### Screening crystals of space group P-3m1 for a target degree of spin polarisation near the Fermi level

This search covers 13 crystals of space group P-3m1. It seeks a degree of spin polarisation near the Fermi level of 67 % (tolerance 3 %) and calculates it with LDA in SIESTA 5.4.2 for one candidate at a time. The structures used here were relaxed with PBEsol in advance. Known mean atomic masses of the candidates:

```
candidate,mean atomic mass (u)
Ba2TiMnSe6,85.1
Cr3NiSb4,87.7
Ti2CrN3,31.6
Na2MnN2,25.8
Mg2CuO3,26.7
Co2Ir,103.4
MnPdTe2,104.1
NiIr,125.5
NiAg,83.3
TiNb2O6,36.6
CaMn2Sb2,78.7
NiPd,82.6
MnFe3Co2,56.7
```

Earlier results show a pattern for crystals of space group P-3m1. Those with a higher mean atomic mass mostly have a lower degree of spin polarisation near the Fermi level, which guides the next pick. Calculated first, MnPdTe2 has a degree of spin polarisation near the Fermi level of 10 %. Too low, so next is TiNb2O6, with its lower mean atomic mass (36.6 u). It comes out at 66 %. This crystal is the one looked for, found after two runs.